Target: a minimum direct gap of 1.6 eV ± 0.1 eV, sought among 11 crystals of space group P3m1. Each candidate is a separate RPBE calculation in PySCF. Before these calculations, all geometries had been optimised using PBEsol. Each candidate's mean atomic mass, known in advance, is as follows.

```
candidate  mean atomic mass (u)
YScAlN3                    33.8
AlGaInN3                   42.3
InAlSb2                    96.3
AlBN2                      16.5
Al3As2P                    43.6
SiGe5                      65.2
CdZnS2                     60.5
AlGaIn2N4                  47.8
GaIn2BN4                   45.8
GaInN2                     53.1
GaAlN2                     31.2
```

Among crystals of space group P3m1, a higher mean atomic mass has mostly gone with a smaller minimum direct gap in earlier results. The search used this as a guide. Starting with AlGaInN3, the calculated minimum direct gap is 1.0 eV. As the result falls short of the target, the next candidate has a lower mean atomic mass. YScAlN3 (33.8 u) yields 1.5 eV. The result lies within the tolerance, which makes this the crystal being looked for.